### Finding the pressure that gives CaBiI (Fmmm) a chosen volume per atom

Let me now determine at which pressure the volume per atom of CaBiI (Fmmm) equals 30.7 Å³ to within 0.3 Å³. I calculate it with PBE, running VASP 6.6.1. The runs I have available cover 0, 2, 4 and 6 GPa and nothing in between.

Starting at 0 GPa, I find 34.7 Å³. The value so far is too high. Since pressure lowers the volume per atom, I move to 4 GPa, which gives 30.8 Å³. That meets the target 30.7 Å³ within the tolerance, and I stop.